At which biaxial strain in the (001) plane does the mean nearest-neighbour distance of CoPt5Si2Ge (Pm) hit 2.3996 Å, within 0.0006 Å? We find out by running MACE-MPA-0 calculations in MACE. The settings available for runs are -1, 0, +1 and +2 %, and only those.

First up is −1 %, giving 2.3937 Å. So far the result is too low. We know that stretching a crystal usually moves its atoms apart, so that points to 0 % as the next setting. It gives 2.4000 Å. Good enough: it is inside the tolerance band around 2.3996 Å, so no further runs are needed. An interpolation between the runs gives about −0.06 % as the setting for exactly 2.3996 Å.